At which pressure does the density of HfN (rock salt) come to 14.16 g/cm³, within 0.05 g/cm³? I answered this with calculations using r2SCAN in the unnamed code. Only 0, 5, 10 and 20 GPa can be used as settings.

The first run, at 0 GPa, gives 13.79 g/cm³.

At this point the result was too low. It is known that pressure raises the density, so the next run used 10 GPa and gave 14.26 g/cm³.

Because the results at 0 GPa and 10 GPa lie on either side of the target, I tried 5 GPa next. This gives 14.03 g/cm³.

The search ends without a setting inside the tolerance. Settings 5 GPa and 10 GPa are neighbours and bracket the target of 14.16 g/cm³, yet both miss it. I report 10 GPa as the closest, giving 14.26 g/cm³, and a linear interpolation between 5 GPa and 10 GPa places the target at roughly 7.8 GPa.